Which of 9 crystals that contain cadmium has a shear modulus of 22 GPa, within 1 GPa? The shear modulus is calculated with MACE-MPA-0 in MACE, one candidate at a time. The table below gives the mean nearest-neighbour distance of every candidate, taken from earlier calculations.

<table>
<tr><th>candidate</th><th>mean nearest-neighbour distance (Å)</th></tr>
<tr><td>MnCdTe2 (C2/m)</td><td>2.9408</td></tr>
<tr><td>CdCu2SnSeS3 (Cm)</td><td>2.3885</td></tr>
<tr><td>MgZnCd2Se4 (P222_1)</td><td>2.5729</td></tr>
<tr><td>CdHgC2O6 (R-3)</td><td>1.5139</td></tr>
<tr><td>Ce2CdPt2Pb (Cm)</td><td>2.8515</td></tr>
<tr><td>Mg3CdSiSnO8 (R3m)</td><td>1.9076</td></tr>
<tr><td>Na6CdSn2 (C2/m)</td><td>3.0731</td></tr>
<tr><td>MgCd4O5 (I-4)</td><td>2.1076</td></tr>
<tr><td>CdSnAsP (R3m)</td><td>2.5497</td></tr>
</table>

Among crystals that contain cadmium, a larger mean nearest-neighbour distance mostly goes with a lower shear modulus, according to earlier results. The search uses this as a guide. For a start, CdSnAsP is taken. Its shear modulus is 16 GPa. The value lies below the target, so the next candidate needs a smaller mean nearest-neighbour distance. CdCu2SnSeS3, with 2.3885 Å, gives 20 GPa. The result is below the target. A crystal with a smaller mean nearest-neighbour distance is next, MgCd4O5 at 2.1076 Å, and it gives 23 GPa. This crystal is the one that was looked for, and the search ends after three runs.